Question: at which share of In replaced by Al does InSe (rock salt) reach a volume per atom of 19.819 Å³, to within 0.200 Å³? The answer comes from PBEsol calculations run in the unnamed code. Runs exist for 0, 25, 50, 75 and 100 % and for no other settings.

At 50 %, the first result is 22.334 Å³. This is too high. A single run can't tell us which way to move, so the next run is at 25 %, giving 23.517 Å³. Wrong direction. A run on the other side, at 75 %, comes out at 21.077 Å³. Still short of the target, though moving the right way. Going on to 100 % gives 19.730 Å³. This lands within the tolerance around the target of 19.819 Å³, so no further runs are needed.